**A search over pressure for a target density of AlAgTe2 (I-42d)**

We want to find the pressure at which the density of AlAgTe2 (I-42d) reaches 5.84 g/cm³, within 0.02 g/cm³. To answer this, we run calculations with LDA in SIESTA. For this question, the available settings are 0, 1.5, 3 and 4.5 GPa, and we cannot compute any values in between.

The search starts at 0 GPa, where the result is 5.56 g/cm³.

So far the result is too low. We know that pressure raises the density. This points to 3 GPa, which yields 5.83 g/cm³.

This lies within the tolerance of the target, so the search ends after two runs.